### Which of the crystals that contain bromine has the wanted band gap

We search among 10 crystals that contain bromine for one with a band gap of 2.133 eV within 0.100 eV, computing one candidate after the other with rSCAN in VASP 6.6.1.

We start from the formation energy of the candidates, which earlier calculations provide and the following table shows.

| candidate | formation energy (eV/atom) |
|---|---|
| RbCdBr3 (P6_3mc) | -1.52 |
| RbCdBr3 (cubic perovskite) | -1.50 |
| CsSnIBr2 (P4/mmm) | -1.33 |
| RbCdBr3 (P6_3/mmc) | -1.52 |
| Cs2SnBr3Cl3 (Fmm2) | -1.65 |
| Cs2SnBr6 (Fm-3m) | -1.54 |
| CsSnBr3 (cubic perovskite) | -1.43 |
| CsSnI2Br (P4/mmm) | -1.24 |
| CsPbBrCl2 (P4/mmm) | -1.68 |
| Ba2NaBrO6 (Fm-3m) | -1.62 |

For crystals that contain bromine, earlier results link a higher formation energy mostly to a smaller band gap. We pick candidates with this in mind. The first candidate is CsSnI2Br, and its band gap comes out as 0.493 eV. The result falls short of the target. Next comes CsSnBr3, whose formation energy is lower at -1.43 eV/atom, and it yields 0.685 eV. That is too low, so we take a crystal with a lower formation energy: Ba2NaBrO6, with -1.62 eV/atom. It gives 1.422 eV. Since the value is too low, we choose CsPbBrCl2, with a lower formation energy of -1.68 eV/atom, and obtain 2.073 eV. That matches the target 2.133 eV within the tolerance, and the search stops at this crystal after four runs.